**Tuning the volume per atom of LaAs (rock salt) by pressure**

For LaAs (rock salt), the pressure is sought at which the volume per atom comes to 28.17 Å³, with a tolerance of 0.07 Å³. Each run uses PBEsol as implemented in GPAW. The available runs are restricted to the settings 0, 1, 2, 3 and 4 GPa.

At 0 GPa, the first run yields 28.55 Å³.

It is known that pressure lowers the volume per atom. With the present value too high, the appropriate next setting is 1 GPa, and it gives 28.17 Å³. This lies within the tolerance, and the search is complete after two runs.